The aim of this part is to find the thickness of a film with (110) faces at which the density of states near the Fermi level of Ca (fcc) reaches 1.371 states/eV per atom, to within 0.010 states/eV per atom, using PBE calculations in FLEUR. The crystal structures used here had already been relaxed with PBEsol before these calculations were carried out. Only the settings 5.8, 9.6, 13.5 and 17.4 Å were available for the runs.

A first run was made at 17.4 Å and gave 1.339 states/eV per atom. A value below the target was obtained in the first run, which used a setting at one end of the range. The search is therefore continued on the one remaining side, with 13.5 Å. The result is 1.374 states/eV per atom. With 1.374 states/eV per atom at 13.5 Å, the target of 1.371 states/eV per atom is met, and the search was completed in two runs.